At which strain along [100] under uniaxial stress does the minimum direct gap of GeSnO4 (Pmn2_1) reach 0.636 eV, within 0.005 eV? This is determined by calculations with PBE in GPAW 26.7.0. No settings other than 0, +0.5, +1 and +1.5 % were considered in the calculations.

The first run, at 0 %, gives 0.748 eV. The extreme setting used first gave too high a value. Consequently, only the settings on one side were left to be tried, and the run with +1 % followed, yielding 0.675 eV. By a linear estimate from the last two runs, the target lies at about +1.53 %. The run is made at the nearest available setting, +1.5 %, and gives 0.639 eV. The target 0.636 eV is thereby reached within the tolerance, and no further runs were made.